Question: which of 10 crystals that contain calcium has a volume per atom of 22.2 Å³, within 0.4 Å³? The volume per atom is calculated with PBE in SIESTA, one candidate at a time.

The mean atomic mass of each candidate is already known:

\begin{tabular}{lr}
\hline
candidate & mean atomic mass (u) \\
\hline
CaPd (CsCl type) & 73 \\
Ca2InPO2 (I4/mmm) & 43 \\
CaCdGeSe3 (P-6) & 77 \\
CaZnO2 (P3m1) & 34 \\
CaMnSO (Pmmm) & 36 \\
CaF2 (fluorite) & 26 \\
BaCaHfTiO6 (F-43m) & 50 \\
CaAuAs (P6\_3/mmc) & 104 \\
CaFeH3 (cubic perovskite) & 20 \\
SrCaSn2O6 (P4/mmm) & 46 \\
\hline
\end{tabular}

For crystals that contain calcium, earlier results indicate that the volume per atom is mostly larger when the mean atomic mass is higher. This is used to select candidates.

First, Ca2InPO2 is calculated, giving 18.4 Å³. The value is below the target. The next candidate, BaCaHfTiO6, has a higher mean atomic mass (50 u) and gives 13.4 Å³. With BaCaHfTiO6, the result moved away from the target instead of toward it. The mean atomic mass alone does not decide, and the search is continued. Since the result falls short of the target, the search turns to CaAuAs, whose mean atomic mass is higher, at 104 u. Its result is 23.2 Å³. Since the result exceeds the target, the search turns to CaCdGeSe3, whose mean atomic mass is lower, at 77 u. Its result is 27.7 Å³. For CaCdGeSe3 the value departs from the target despite its mean atomic mass. Factors other than mean atomic mass play a role, and the search goes on. Since the result exceeds the target, the search turns to CaPd, whose mean atomic mass is lower, at 73 u. Its result is 22.2 Å³. This meets the target within the tolerance, and the search among the crystals ends here.